### Selection of a crystal by formation energy among crystals that contain molybdenum

This section searches 11 crystals that contain molybdenum for a formation energy of -0.377 eV/atom, within 0.020 eV/atom. Calculations are done individually with UPET 0.3.1, using PET-OMat-S. Values of mean nearest-neighbour distance for each candidate, from earlier calculations, are listed below.

```
candidate  structure  mean nearest-neighbour distance (Å)
Co2PtMo       I4/mmm                                 2.57
TiMoN           P3m1                                 2.09
PdMoGe2         P2_1                                 2.56
WMoN2             R3                                 2.17
Ti2CuMo      Heusler                                 2.70
MoAsP         Cmc2_1                                 2.38
TiCrMo2B4       Amm2                                 2.05
TaMoN           P3m1                                 2.15
VMoGe4        P2_1/m                                 2.59
CrW2MoN4        P3m1                                 2.14
CrMoB4         P-6m2                                 1.90
```

Earlier results show that formation energies of crystals that contain molybdenum mostly rise with their mean nearest-neighbour distances. The choice of candidates follows this. The first candidate is PdMoGe2. Its formation energy comes out as -0.201 eV/atom. The result exceeds the target. The next candidate has a smaller mean nearest-neighbour distance: MoAsP (2.38 Å), which gives -0.375 eV/atom. This is the required crystal. The search is complete after two runs.